### Finding the biaxial strain in the (110) plane at which TbTe (rock salt) reaches a target strain normal to the plane

We seek the biaxial strain in the (110) plane at which the strain normal to the plane of TbTe (rock salt) reaches -1.980 % within 0.200 %, using calculations with MACE-MPA-0 in MACE. Calculations are available only at -2, -1, +1 and +2 %.

We start at -1 %, which gives 1.025 %. +1 % is chosen next because the value is too high and a crystal that is stretched in a plane usually gets thinner across it. It gives -0.995 %. A straight line through the last two runs reaches the target at about +2.0 %. The nearest available setting, +2 %, gives -1.948 %. The target of -1.980 % is thus met within tolerance, after three runs.

The table below gives every run in chronological order.

```
strain (%),normal strain (%)
-1,1.025
1,-0.995
2,-1.948
```